## Choice of biaxial strain in the (001) plane for a target band gap in MgF2 (rutile)

At what biaxial strain in the (001) plane does MgF2 (rutile) have a band gap of 8.989 eV, to within 0.020 eV? I find out with calculations in GPAW, using HSE06@PBE. Before these calculations I relaxed the crystal structures with a different method, PBE. The available settings are limited to -1.5, 0, +1.5 and +3 %. No other settings can be run.

I start at 0 % and obtain 9.106 eV. That is too high, and one run does not show which way to go, so I make a second run at +1.5 %. It gives 8.995 eV. This is within the tolerance, so I stop here.